The thickness of a film with (11-20) faces at which Zn2BeTeSe2 (P3m1) reaches a target electron affinity

We ask at which thickness of a film with (11-20) faces the electron affinity of Zn2BeTeSe2 (P3m1) reaches 3.555 eV within 0.020 eV, and answer this with PBEsol calculations in GPAW. The structures come from a prior relaxation with HSE06. We compute this quantity only at 4, 6, 8 and 9.9 Å.

At 4 Å, the calculation yields 2.947 eV. The search starts at one end of the range, where the value turns out too low. The remaining settings all lie on one side, and the run with 8 Å returns 3.608 eV.

The target lies between the results at 4 Å and 8 Å, so we run at 6 Å next, which gives 3.549 eV. This result lies within the tolerance, and the search ends.